This search looks for the biaxial strain in the (0001) plane at which the in-plane stress of LaFe3Si2 (P6/mmm) equals -5.592 GPa within 0.500 GPa. Each run is an rSCAN calculation in VASP 6.6.1. The available settings are -2.4, -1.2, +1.2 and +2.4 %. I cannot run the calculation at any other value.

The run at +1.2 % comes first and gives 2.139 GPa. So far the result has been too high. More stretching needs more tensile stress, which is why I chose -1.2 % for the next run. The result was -2.538 GPa. From the last two runs, a linear estimate gives roughly -2.8 %. I use -2.4 %, as close as the settings allow, and get -5.685 GPa. That is within the tolerance, so the search stops here.